Which pressure gives CaCO3 (R-3c) the desired volume per atom

Target: a volume per atom of 11.62 Å³ for CaCO3 (R-3c), within 0.10 Å³. Setting: pressure. Method: r2SCAN in GPAW 26.7.0. Calculations are available only at 0, 5, 10 and 20 GPa.

The first run, at 0 GPa, gives 12.30 Å³.

The value so far is too high. Since pressure lowers the volume per atom, the next run uses 5 GPa. It gives 11.63 Å³.

The run at 5 GPa gives 11.63 Å³ and meets the target.